# Setting the mean nearest-neighbour distance of NiRuSi2 (P2_1) by varying the strain along [001] under uniaxial stress

The mean nearest-neighbour distance of NiRuSi2 (P2_1) depends on the strain along [001] under uniaxial stress. Runs with PBEsol in VASP are used to find where it comes to 2.364 Å, within 0.001 Å. Runs can only be done at -3, -2, -1 and 0 %. Nothing in between is available.

A first run at -3 % gives a value of 2.347 Å.

We know that stretching a crystal usually moves its atoms apart. With the value so far too low, the next setting to try is -2 %. It gives 2.354 Å.

A straight line through the two latest runs crosses the target at about -0.6 %. The run at -1 %, nearest to this, gives 2.361 Å.

Not far enough yet, so the search moves on to 0 %, which gives 2.368 Å.

Settings -1 % and 0 % are neighbours, and their results enclose 2.364 Å. Both miss the tolerance. The best available choice is -1 %, giving 2.361 Å, while a straight line between the two results crosses the target at about -0.6 %.